Our question is at what biaxial strain in the (010) plane the in-plane stress of SiGe8SnC2 (Cm) reaches -3.1 GPa, allowing a tolerance of 0.3 GPa. To answer it, we run calculations with PBEsol in GPAW 26.7.0. Only -1.6, -0.8, +0.8 and +1.6 % are available as settings for the runs, and any answer must be chosen from among them.

To get started, we calculate at +1.6 % and obtain 2.8 GPa. With a value that is too high, we can use what physics tells us to pick the next setting. In this case more stretching needs more tensile stress, which points toward +0.8 %, and that setting gives 1.5 GPa. If we draw a straight line through the two most recent results, it meets the target near -2.03 %. We therefore run at -1.6 %, the closest available setting, and get -3.2 GPa. That result is close enough to the target, -3.1 GPa, and the search ends after three runs.